The share of Ti replaced by Zr required for a target entropy at 298 K of TiB2 (P6/mmm)

The entropy at 298 K of TiB2 (P6/mmm) should reach 11.0 J/(K·mol of atoms), within 0.1 J/(K·mol of atoms). The share of Ti replaced by Zr needed for this is found from PBEsol calculations in Quantum ESPRESSO. Calculations are available only at the following settings: 0, 33.3, 66.7 and 100 %.

The search begins at 33.3 %, with a result of 10.1 J/(K·mol of atoms).

This is too low, and one run does not show which way to go. A second run at 100 % gives 11.6 J/(K·mol of atoms).

By a linear estimate, the target lies at about 73 %. The next run uses the nearest available setting, 66.7 %, and gives 11.0 J/(K·mol of atoms).

The value falls inside the tolerance around the target, 11.0 J/(K·mol of atoms), and the search ends.